Using LDA in VASP, we go through 9 crystals of space group P-6m2 one at a time, looking for an effective hole mass of 0.719 mₑ within 0.070 mₑ. Here is the band gap for each candidate, taken from earlier calculations.

```
candidate  band gap (eV)
ScGa2InO6           1.92
Sr2IBr3             2.92
WMoS4               0.77
LaScO3              1.38
Lu2ScGaS6           0.61
Mg2IBr3             1.50
Ca2IBr3             3.04
Lu2GaBiO6           1.35
MoSeS               0.70
```

We can use a trend from earlier results. For crystals of space group P-6m2, the effective hole mass is mostly larger where the band gap is larger.

First up is ScGa2InO6, with an effective hole mass of 2.671 mₑ. That is too high, so next we take a crystal with a smaller band gap: Lu2ScGaS6, whose band gap is 0.61 eV. It gives 0.274 mₑ. A straight line through the last two results puts the target at a band gap of about 0.85 eV. Of those left, WMoS4 comes nearest (0.77 eV), and it gives 0.685 mₑ. This crystal meets the target, and we stop after three runs.